### The minimum direct gap across crystals that contain tellurium: looking for a given value

Which of 13 crystals that contain tellurium has a minimum direct gap of 4.377 eV, within 0.200 eV? To find out, I calculated the minimum direct gap for one candidate at a time. I used TASK in VASP. A relaxation with r2SCAN was done first. The calculations here use the resulting structures. The following table gives the mean atomic mass of each candidate, which is already known.

<table>
<tr><th>candidate</th><th>structure</th><th>mean atomic mass (u)</th></tr>
<tr><td>MgTe</td><td>zinc blende</td><td>76.0</td></tr>
<tr><td>K2HgSnTe2S2</td><td>Fmm2</td><td>89.6</td></tr>
<tr><td>Mg2AlAuTe4</td><td>I-42m</td><td>97.9</td></tr>
<tr><td>Sn3TeSe2</td><td>C2/c</td><td>106.9</td></tr>
<tr><td>Au2HgSnTe2S2</td><td>Fmm2</td><td>129.1</td></tr>
<tr><td>TeO2</td><td>P2_12_12_1</td><td>53.2</td></tr>
<tr><td>Zn2TeSe</td><td>I-42d</td><td>84.3</td></tr>
<tr><td>ZrRuTe</td><td>half-Heusler</td><td>106.6</td></tr>
<tr><td>CdTe</td><td>zinc blende</td><td>120.0</td></tr>
<tr><td>Ca2GaCuTe4</td><td>I-42m</td><td>90.5</td></tr>
<tr><td>Mg2GaCuTe4</td><td>I-42m</td><td>86.5</td></tr>
<tr><td>Mg2TeSe</td><td>I-42d</td><td>63.8</td></tr>
<tr><td>BeCdTeSe</td><td>Pmm2</td><td>82.0</td></tr>
</table>

The choice of candidate follows earlier results. For crystals that contain tellurium, the minimum direct gap mostly falls as the mean atomic mass rises.

1. First, Ca2GaCuTe4 is calculated. The result is 1.676 eV.
2. This is too low. The next choice is TeO2, which has a lower mean atomic mass of 53.2 u. Its result is 4.378 eV.

The result lies within the tolerance. This crystal is the answer, found after two runs.